Finding a given ionisation energy within films that contain cadmium

Which of 14 films that contain cadmium has an ionisation energy of 4.774 eV, within 0.090 eV? The ionisation energy is calculated with PBEsol in VASP, one candidate at a time.

For each candidate, the band gap from earlier calculations is as follows:

```
candidate          crystal structure                     film  band gap (eV)
Cd2TeSe(110)                       –   9 Å, Se at the surface           1.15
SrCd2SbP(11-20)                 P3m1                    4.5 Å           1.10
Cd2Si2SbP3(11-20)                  –   8 Å, Sb at the surface           0.40
Zn2Cd2SeS3(11-20)                R3m                    4.0 Å           2.28
Zn4CdTe5(11-20)                  R3m                    8.7 Å           1.71
Zn4CdSeS4(11-20)                 R3m                    7.8 Å           2.09
V2Cd2O7(110)                    C2/m                   10.9 Å           2.60
Cd3Se2S(010)                    Imm2                   12.7 Å           1.23
Ba2CdAs2(100)                 Cmc2_1                    4.6 Å           1.04
MgCdSeS(11-20)                  P3m1                   16.7 Å           1.98
Cd2As3I(001)                    C2/c                    7.8 Å           0.39
CdHg4S5(11-20)                   R3m                    6.2 Å           1.01
ZnCdSnO4(010)                      –  10 Å, Zn at the surface           1.03
Cd2AsCl(11-20)                   R3m                    8.8 Å           0.85
```

Within films that contain cadmium, earlier results indicate that the ionisation energy is mostly higher where the band gap is larger. This guides which candidate comes next.

The first run, on Cd2AsCl(11-20), yields 5.222 eV.

This is too high, so the next candidate has a smaller band gap: Cd2Si2SbP3(11-20), at 0.40 eV. It gives 4.811 eV.

That matches the target of 4.774 eV, so this is the crystal sought. The search ends after two runs.